## Minimum direct gap across crystals of space group C2/m: looking for a match

I am searching 16 crystals of space group C2/m for a minimum direct gap of 4.29 eV, within 0.10 eV, calculating one candidate at a time with PBEsol in SIESTA. Geometries: relaxed earlier with PBE, then kept fixed for these calculations.

Candidates with their mean atomic mass, known in advance:

\begin{tabular}{lr}
\hline
candidate & mean atomic mass (u) \\
\hline
ZrHfO4 & 56 \\
MgBiSbSe4 & 96 \\
GeSn3O8 & 46 \\
ScInN2 & 47 \\
TaAlO4 & 45 \\
ZrTiO4 & 34 \\
Al2Ga2SiO8 & 27 \\
YAl3O6 & 27 \\
ZrPt2SnS8 & 71 \\
ZnSnO3 & 46 \\
Zn2P2O7 & 28 \\
Ba2LaNbO6 & 60 \\
Rb2GeS3 & 57 \\
Mg5Zn2O7 & 26 \\
HfPt2SnS8 & 79 \\
TiPt2SnS8 & 68 \\
\hline
\end{tabular}

For crystals of space group C2/m, earlier results suggest that when the mean atomic mass is higher, the minimum direct gap is mostly smaller. That guides my next pick.

Starting with ZrHfO4, I get a minimum direct gap of 3.54 eV. That is too low, so next is a crystal with a lower mean atomic mass: TaAlO4, at 45 u. It gives 4.28 eV. Good enough: this crystal meets the target, and it took two runs.